The biaxial strain in the (110) plane at which the volume per atom of ScVO4 (I4_1/amd) reaches 11.442 Å³, within 0.030 Å³, is determined from HSE06 calculations performed with VASP. Calculations were restricted to -3, -1.5, 0, +1.5 and +3 %.

The first run, at 0 %, gives 11.734 Å³. Because stretching a crystal usually gives it more volume and the current value was too high, -3 % was chosen for the next run, giving 11.444 Å³. The result falls within the tolerance, and the search was terminated at this point.